Search over biaxial strain in the (001) plane for a target mean nearest-neighbour distance in AlRu (CsCl type)

At which biaxial strain in the (001) plane does the mean nearest-neighbour distance of AlRu (CsCl type) come to 2.5930 Å, within 0.0010 Å? PBE calculations in VASP 6.6.1 were used to find out. Only the settings -3, -2, -1 and 0 % were available for runs.

The first run, at 0 %, gave 2.6014 Å.

Because stretching a crystal usually moves its atoms apart, and because the value so far was too high, the search continued with -2 %. This run gave 2.5844 Å.

A straight-line estimate through the last two results gave roughly -1.0 %. Rounded to the nearest available setting, -1 %, this yielded 2.5926 Å.

The tolerance was met, and the search ended here.

The runs described above are listed below in the order in which they were carried out.

\begin{tabular}{lr}
\hline
strain (\%) & mean nearest-neighbour distance (Å) \\
\hline
0 & 2.6014 \\
-2 & 2.5844 \\
-1 & 2.5926 \\
\hline
\end{tabular}